### Finding a crystal with a wanted electron affinity among films that contain arsenic

The task is to pick from 10 films that contain arsenic the one whose electron affinity is 4.327 eV, to within 0.040 eV. Each candidate in turn is calculated with PBE, using CP2K 2026.2. The structures were relaxed beforehand with PBEsol.

The table below shows the band gap of each candidate, as found in earlier calculations.

| candidate | crystal structure | film | band gap (eV) |
|---|---|---|---|
| Ga5Sb3As2(11-20) | R3m | 4.2 Å | 1.148 |
| Al2In3SbAs4(010) | Cm | 6.4 Å | 0.311 |
| AlIn2Sb2As(100) | Imm2 | 8.8 Å | 0.849 |
| AlInAsP(11-20) | R3m | 8.2 Å | 1.341 |
| Ga5SbAs2P2(100) | I-4m2 | 8.0 Å | 0.611 |
| AuAsTe2(11-20) | P3m1 | 4.7 Å | 0.223 |
| GaIn2As3(100) | Imm2 | 4.2 Å | 1.539 |
| Ir2SbAsS2(001) | P2_1 | 11.8 Å | 0.421 |
| In3Sb2As(11-20) | P3m1 | 4.5 Å | 1.217 |
| GaInAs2(11-20) | R3m | 4.2 Å | 1.619 |

In films that contain arsenic, a larger band gap tends to come with a smaller electron affinity. Earlier results show this, and it steers the next pick.

The first calculation, for AlIn2Sb2As(100), gives an electron affinity of 3.796 eV. That is too low. So we take a crystal with a smaller band gap: AuAsTe2(11-20), at 0.223 eV. It gives 4.317 eV. So AuAsTe2(11-20) is the answer, with 4.317 eV. In total, two runs were needed.